## The minimum direct gap across crystals of four elements and the choice of a candidate

The task is to identify, among 8 crystals of four elements, a crystal whose minimum direct gap equals 2.951 eV within 0.070 eV. Calculations are performed with SOGGA11 in VASP for one candidate at a time. Values of the mean nearest-neighbour distance from earlier calculations are available for all candidates and are listed below.

| candidate | structure | mean nearest-neighbour distance (Å) |
|---|---|---|
| CaAlSbO | P6_3mc | 2.16 |
| CaAlAsO | P6_3mc | 2.09 |
| InGaZnO4 | R3m | 2.01 |
| CaAlPO | P6_3mc | 2.06 |
| Cd2SiSnP4 | I-4 | 2.36 |
| Mg2GeSnP4 | I-4 | 2.41 |
| Be2GeSnP4 | I-4 | 2.23 |
| CaAlBiO | P6_3mc | 2.18 |

Since earlier results for crystals of four elements show a smaller minimum direct gap mostly accompanying a larger mean nearest-neighbour distance, this relation serves as a guide in the search.

We begin with Mg2GeSnP4, and the calculation gives 1.044 eV.

This is too low, so the next candidate should have a smaller mean nearest-neighbour distance. We choose CaAlPO, whose mean nearest-neighbour distance is 2.06 Å, and obtain 2.965 eV.

This crystal thus meets the target within the tolerance, which concludes the search after two runs.